Among 10 crystals that contain phosphorus, one with a maximum zone-centre phonon frequency without LO shift of 879.61 cm⁻¹, within 30.00 cm⁻¹, was sought. Candidates were calculated one after another with PBE, using Quantum ESPRESSO 7.5. The following table lists the mean nearest-neighbour distance of every candidate, as obtained in earlier calculations.

```
candidate  structure  mean nearest-neighbour distance (Å)
GaBPN           P3m1                                1.785
NbPO5         P4/nmm                                1.602
AlIn2P3         P3m1                                2.472
Sc2BeP2Se      P-6m2                                2.336
Al3As2P         Imm2                                2.419
InP        rock salt                                2.767
GaInP2           R3m                                2.436
SrPbPI          Pmm2                                2.908
AlInP2          P3m1                                2.433
Al4AsP3          R3m                                2.393
```

The search was guided by a trend seen earlier for crystals that contain phosphorus: where the mean nearest-neighbour distance was larger, the maximum zone-centre phonon frequency without LO shift was mostly lower. For the first candidate, Al3As2P, the result was 408.16 cm⁻¹. Since the value fell short of the target, the next candidate was GaBPN, with a smaller mean nearest-neighbour distance of 1.785 Å. Its result was 858.46 cm⁻¹. With this result the crystal sought was found, and no further candidates were calculated.